Question: which of 10 crystals that contain niobium reaches a band gap of 3.01 eV, to within 0.10 eV? Candidates are run one after another with HSE06 in VASP.

The mean nearest-neighbour distance of every candidate is already known from earlier calculations:

```
candidate,mean nearest-neighbour distance (Å)
NbInO4 (P2/c),1.946
CaNbNO2 (P4mm),1.996
BaCaScNbO6 (R3),2.106
KNbO3 (cubic perovskite),2.155
K2TaNbO6 (R3m),2.086
NaNbO3 (cubic perovskite),2.128
Li3NbTe3Se (R3m),2.544
BaScNbSnO6 (R3m),2.105
Nb6AlSn (Pm-3),2.602
Ta3NbGa4O16 (C2),1.924
```

The choice is guided by earlier results for crystals that contain niobium, where the band gap is mostly smaller when the mean nearest-neighbour distance is larger.

First up is Li3NbTe3Se. Its band gap comes out at 2.32 eV.

Too low. We move to a smaller mean nearest-neighbour distance and try KNbO3 (2.155 Å), which gives 2.87 eV.

Drawing a straight line through the last two points, the target should sit near a mean nearest-neighbour distance of 2.056 Å. K2TaNbO6 is nearest among those left, with 2.086 Å, and comes out at 3.63 eV.

A linear estimate from the last two results points to a mean nearest-neighbour distance of about 2.142 Å. The closest remaining candidate is NaNbO3, at 2.128 Å, and it gives 3.00 eV.

This is the crystal the search was after, found after four runs.